The question was which of 11 crystals that contain antimony had a mean nearest-neighbour distance of 2.819 Å, within 0.020 Å. The mean nearest-neighbour distance was calculated for one candidate at a time with PET-MAD-S 1.6 in UPET. For all candidates, the mean atomic mass was known beforehand:

| candidate | structure | mean atomic mass (u) |
|---|---|---|
| Ga2InSb3 | I-4m2 | 103.26 |
| CuSbS2 | Pnma | 62.36 |
| BaSb2O6 | P-31m | 52.98 |
| Al2SbP3 | P3m1 | 44.77 |
| Al5In2Sb4AsP2 | Cm | 70.60 |
| CuAgSb2S4 | Pmn2_1 | 67.90 |
| In3Ag3PbSb | Pm | 124.63 |
| PtBiSb | R3 | 175.27 |
| Al3Ga2Sb4As | R3m | 78.24 |
| Al2In3Sb4As | R3m | 96.04 |
| AlGaTlSb3 | P3m1 | 111.06 |

Earlier results for crystals that contain antimony showed that those with a higher mean atomic mass mostly had a larger mean nearest-neighbour distance, and this guided the choice of candidates.

The first candidate was CuSbS2, whose mean nearest-neighbour distance came out as 2.327 Å. Too low. The search moved to a higher mean atomic mass and chose In3Ag3PbSb, at 124.63 u, which gave 2.830 Å. The search ended here, since this was the crystal that had been sought.